# A search among crystals of space group Pmc2_1 that contain oxygen for a given Debye temperature

Which of 10 crystals of space group Pmc2_1 that contain oxygen has a Debye temperature of 394.26 K, to within 10.00 K? To answer this, candidates are calculated one after another with SevenNet-l3i5, using SevenNet.

The search can draw on the mean atomic mass, which is known for each candidate and listed below.

| candidate | mean atomic mass (u) |
|---|---|
| Mg3NiSi2O8 | 22.55 |
| SrMgC2O6 | 23.19 |
| La4Se3SO2 | 85.66 |
| NaInSnO4 | 45.79 |
| MgZnO2 | 30.42 |
| Zr2S3O | 49.10 |
| LiInSnO4 | 43.50 |
| BaSrHf2O6 | 67.79 |
| Mg3ZnSi2O8 | 23.03 |
| ZnCdO2 | 52.45 |

The choice among the candidates draws on earlier results for crystals of space group Pmc2_1 that contain oxygen, in which those with a higher mean atomic mass mostly have a lower Debye temperature. The search started from Mg3ZnSi2O8, for which the calculated Debye temperature is 595.69 K. Because the result is too high, a candidate with a higher mean atomic mass followed, namely ZnCdO2 with 52.45 u. The calculated value is 291.42 K. A straight line through the last two results places the target at a mean atomic mass of about 42.51 u. Of the remaining candidates, LiInSnO4 comes nearest, at 43.50 u, and it gave 428.85 K. The last two results, taken on a straight line, point to a mean atomic mass of approximately 45.75 u. This is best matched among the remaining crystals by NaInSnO4, with 45.79 u. The result was 403.66 K. This crystal is therefore the one sought, and the search is concluded after four runs.